# Selection among crystals of space group I-42d by band gap

We sought, among 8 crystals of space group I-42d, one with a band gap of 0.28 eV, within 0.06 eV. The band gap was calculated for one candidate at a time, using HSE06 in the unnamed code.

For each candidate, the table below lists the formation energy from earlier calculations.

```
candidate  formation energy (eV/atom)
AlAuTe2                        -0.406
InAuS2                         -0.376
InAgS2                         -0.565
LiInS2                         -1.077
HgZnTe2                        -0.446
GePbP2                          0.112
Ga2GeTe                        -0.253
AlAuS2                         -0.712
```

Earlier results for crystals of space group I-42d show that those with a higher formation energy mostly have a smaller band gap, and this trend guided the choice of candidates.

For HgZnTe2, the first candidate, the calculated band gap is 0.95 eV. Being too high, the value calls for a higher formation energy. For Ga2GeTe, with -0.253 eV/atom, the result is 0.95 eV. With the value above the target, we turned to GePbP2, whose formation energy is higher at 0.112 eV/atom, giving 0.29 eV. GePbP2 meets the target with 0.29 eV, after three runs.